This search looks among 8 crystals that contain nitrogen for one with a minimum direct gap of 1.2 eV, within 0.1 eV. Candidates are calculated one by one with PBE0 in PySCF. These calculations start from structures relaxed with a different method, PBE+D3(BJ).

All candidates have a known mean atomic mass. The table gives these values.

| candidate | structure | mean atomic mass (u) |
|---|---|---|
| HfTiN2Cl2 | Pmm2 | 54.21 |
| ZnCdNCl | P3m1 | 56.81 |
| AlBN2 | P-6m2 | 16.45 |
| ZnPbNCl | P3m1 | 80.51 |
| AlB3N4 | P-6m2 | 14.43 |
| InN | wurtzite | 64.41 |
| TiSnN2Cl2 | Pmm2 | 44.25 |
| InN | P-6m2 | 64.41 |

For crystals that contain nitrogen, earlier results link the mean atomic mass and the minimum direct gap. A higher mean atomic mass mostly means a smaller minimum direct gap. The choice of candidates follows this rule.

The first candidate is AlB3N4. Its minimum direct gap comes out at 4.4 eV. Too high. A crystal with a higher mean atomic mass is next. InN (wurtzite) has 64.41 u and gives 1.2 eV. This crystal is the one we looked for. The search ends here.